Which of 13 crystals that contain magnesium has a minimum direct gap of 2.0 eV, within 0.1 eV? To answer this, candidates are calculated one after another with LDA in Elk 10.4.9. The crystal structures had been relaxed with PBEsol before these calculations.

Below, the table lists the mean atomic mass of each candidate, which is already known.

| candidate | mean atomic mass (u) |
|---|---|
| CsMg4As2P (P4/mmm) | 51.4 |
| MgCd2Se3 (P3m1) | 81.0 |
| MgO (rock salt) | 20.2 |
| MgGeSeS (R3m) | 52.0 |
| MgPbSeS (P3m1) | 85.6 |
| MgZnO2 (P-6m2) | 30.4 |
| MgO (P6_3/mmc) | 20.2 |
| MgCdSeS (P3m1) | 61.9 |
| Ca2MgS3 (Immm) | 33.4 |
| MgSe (NiAs type) | 51.6 |
| MgCdTe2 (P3m1) | 98.0 |
| MgCd2Te2Se (P3m1) | 97.2 |
| MgCd2S3 (P3m1) | 57.6 |

The next candidate was chosen using a trend from earlier results for crystals that contain magnesium: a higher mean atomic mass mostly goes with a smaller minimum direct gap.

We start with MgPbSeS, which gives a minimum direct gap of 1.7 eV.

Since the value is too low, the next candidate is MgCd2Se3, with a lower mean atomic mass of 81.0 u. Its result is 0.8 eV.

The result of MgCd2Se3 goes against the rule of thumb and lies further from the target, so the mean atomic mass does not explain everything. The search continues. Since the value is too low, the next candidate is MgGeSeS, with a lower mean atomic mass of 52.0 u. Its result is 1.1 eV.

The result is below the target, so we choose a crystal with a lower mean atomic mass, namely MgZnO2 (30.4 u). It gives 2.0 eV.

This is within the tolerance, and the search ended after four runs with this crystal.